The objective was a band gap of 6.70 eV (tolerance 0.01 eV) for LiScF4 (R-3m), adjusted through the shear strain between [0001] and [1-100]. Runs were done in VASP with LAK. The structures were not relaxed in these runs. They had been relaxed earlier with PBE. Only the settings 0, +1.5, +3 and +4.5 % were available for runs.

The first run, at 0 %, gave 6.74 eV. Since the first run was already at the limit of the range and gave too high a value, the remaining settings all lay in one direction. +1.5 % was selected next. Result: 6.70 eV. This satisfied the target value, 6.70 eV, within the tolerance. The search was stopped after two runs.